A target shear modulus among crystals that contain tellurium

To find a crystal with a shear modulus of 26.7 GPa, within 0.6 GPa, among 11 crystals that contain tellurium, we calculate the shear modulus of the candidates one by one, with MACE-MPA-0 in MACE. From earlier calculations we already know the volume per atom of every candidate. They are collected here.

| candidate | structure | volume per atom (Å³) |
|---|---|---|
| Zn2TeSe | P2 | 24.00 |
| Zn4Cd2TeSe2S3 | Cm | 24.75 |
| Mg2Zn3CdTe2Se4 | Cm | 27.95 |
| Cd2TeSe | P3m1 | 33.50 |
| Mg4TeSe2S | P3m1 | 27.87 |
| CdTe | rock salt | 28.99 |
| BeHg2Te3 | P3m1 | 32.01 |
| MnZn5Te4Se2 | Cm | 27.97 |
| Bi2Sb2Te3Se3 | Pm | 32.30 |
| CdHgTeS | R3m | 31.88 |
| SrPtTeO6 | P312 | 14.83 |

In earlier results for crystals that contain tellurium, the volume per atom and the shear modulus mostly move in opposite directions: a larger volume per atom tends to come with a lower shear modulus. This informs which candidate we take.

We start with BeHg2Te3, which gives 15.2 GPa. The result falls short of the target. Next comes Zn2TeSe, with a smaller volume per atom of 24.00 Å³, and it gives 26.6 GPa. The search is complete after two runs, since this crystal meets the requirement.